CrWO4 (P-42_1m): setting the band gap through the choice of biaxial strain in the (110) plane

To find the biaxial strain in the (110) plane at which CrWO4 (P-42_1m) has a band gap of 0.286 eV (within 0.010 eV), I ran a series of r2SCAN calculations in VASP. Structural relaxation was carried out separately, with PBEsol, prior to these calculations. The available settings are limited to -1.5, 0, +1.5 and +3 %, so the answer has to be taken from among these.

At 0 %, the calculation gives 0.416 eV. The value is above the target. Since one point does not indicate the direction, I tried -1.5 % next, which gave 0.441 eV. This took the value further from the target. A run on the other side, at +3 %, gave 0.260 eV. The next setting, +1.5 %, lies between 0 % and +3 %, whose results bracket the target. It gave 0.331 eV. The target of 0.286 eV falls between the results obtained at the neighbouring settings +1.5 % and +3 %. Neither is within the tolerance, so no setting is found. The closest result is the one for +3 %, namely 0.260 eV. A linear estimate between the two points gives about +2.5 %.